**Which of the crystals that contain magnesium has the band gap we need**

I went looking among 14 crystals that contain magnesium for one with a band gap of 1.088 eV (tolerance 0.100 eV), running the unnamed code with PBEsol on one candidate after another.

I already had the mean nearest-neighbour distance of every candidate from previous calculations, listed below.

```
candidate           mean nearest-neighbour distance (Å)
CaLiMg3B3N6 (R-3m)                                 1.68
MgBe3Te4 (P-43m)                                   2.50
MgCd5Te3Se3 (P3m1)                                 2.68
MgCo6Si4Ge2 (P3m1)                                 2.35
MgCd2Te3 (Cmc2_1)                                  2.79
Mg3Sc (Cu3Au type)                                 3.17
MgAuSn (P6_3mc)                                    2.75
Mg4SiSnO8 (F-43m)                                  1.87
MgHfO3 (R-3)                                       2.03
Mg2CdCu3O6 (R32)                                   2.02
MgNiO2 (R-3m)                                      2.09
MgGeN2 (P3m1)                                      1.88
Mg2SbN3 (Cmc2_1)                                   2.01
Mg2ZnCdS4 (P4/mmm)                                 2.61
```

From what we already know about crystals that contain magnesium, a smaller band gap usually comes with a larger mean nearest-neighbour distance. That guided the next pick.

For Mg2SbN3, my first calculation, I got 1.443 eV. That was too high. I tried MgNiO2 next, with a mean nearest-neighbour distance of 2.09 Å, which is larger, and found 1.024 eV. That makes this the crystal I was after, matching 1.088 eV closely enough.